This part looks for a crystal among 8 crystals of space group P-6m2 whose minimum direct gap is 3.110 eV, with a tolerance of 0.060 eV. Candidates are calculated one after the other with rSCAN, using VASP.

The following table shows the mean nearest-neighbour distance of the candidates, which is known from earlier calculations.

\begin{tabular}{lr}
\hline
candidate & mean nearest-neighbour distance (Å) \\
\hline
KSr2AsI2 & 3.32 \\
BaLiBi & 3.14 \\
NaSr2AsI2 & 3.20 \\
Sc2GaInO6 & 2.03 \\
Mg2ScSe3F & 2.56 \\
GaInBi2O6 & 2.09 \\
RbSr2AsI2 & 3.36 \\
CsSr2AsI2 & 3.39 \\
\hline
\end{tabular}

Among crystals of space group P-6m2, the minimum direct gap has mostly been found to decrease as the mean nearest-neighbour distance becomes larger in earlier results, so this helped decide which candidate to try next. The first calculation is for NaSr2AsI2 and gives 1.280 eV. The value is too low. The next choice is therefore GaInBi2O6, which has a smaller mean nearest-neighbour distance of 2.09 Å, and its result is 2.300 eV. Since the result is below the target, a crystal with a smaller mean nearest-neighbour distance is chosen next. This is Sc2GaInO6, whose mean nearest-neighbour distance is 2.03 Å, and it gives 3.137 eV. Since this lies within the tolerance, this crystal is the one being searched for.